Among 12 crystals with the Heusler structure, we looked for one with a density of 5.864 g/cm³, allowing 0.200 g/cm³, and evaluated the candidates one by one with PET-OMat-S in UPET. For each candidate the mean atomic mass was known beforehand, as the table shows.

| candidate | mean atomic mass (u) |
|---|---|
| Sc2CuAg | 65.33 |
| Ta2HgMo | 164.61 |
| Al2NiAg | 55.13 |
| LiNdHg2 | 138.09 |
| CrCo2Ge | 60.62 |
| CuHg2Sn | 145.86 |
| FeCo2Ge | 61.59 |
| TiNi2Cu | 57.20 |
| Mn2FeCo | 56.16 |
| NaLi2Bi | 61.46 |
| VFe2Sn | 70.34 |
| Eu2CdHg | 154.23 |

Earlier results for crystals with the Heusler structure show that those with a higher mean atomic mass mostly have a higher density, which guides the choice among these candidates.

For LiNdHg2, the first candidate, the density is 9.505 g/cm³. This is too high, so we turned to a crystal with a lower mean atomic mass: Sc2CuAg, whose mean atomic mass is 65.33 u, gives 5.765 g/cm³. The result falls within the tolerance, so this is the crystal the search was looking for.